Crystals that contain zinc: selection by density of states near the Fermi level

Among 11 crystals that contain zinc, one is sought whose density of states near the Fermi level lies within 0.010 states/eV per atom of 0.128 states/eV per atom. The density of states near the Fermi level is obtained candidate by candidate from revTPSS calculations in VASP.

The table below lists the mean nearest-neighbour distance for each candidate, taken from earlier calculations.

```
candidate          mean nearest-neighbour distance (Å)
SrZnCuGe2 (I-4m2)                               2.6368
ZnAu (CsCl type)                                2.6979
Zn3BiP (Pmm2)                                   2.4960
ZnAg (CsCl type)                                2.6785
ZnNi (CsCl type)                                2.4392
Zn2Ni6C (Fm-3m)                                 2.0078
ZnPb (WC type)                                  2.9780
MnZnTeSe (P3m1)                                 2.7214
LaZn (CsCl type)                                3.1873
Zn2PBr (P-6m2)                                  2.4823
Mg2ZnPd (P4/mmm)                                2.7452
```

For crystals that contain zinc, earlier calculations indicate that the density of states near the Fermi level is mostly higher where the mean nearest-neighbour distance is larger. The selection of candidates follows this trend.

The first candidate is Zn3BiP, with a density of states near the Fermi level of 0.244 states/eV per atom.

With the result above the target, Zn2PBr follows, having a mean nearest-neighbour distance of 2.4823 Å, which is smaller. Its result is 0.125 states/eV per atom.

This crystal meets the target within the tolerance and is the one sought, found after two runs.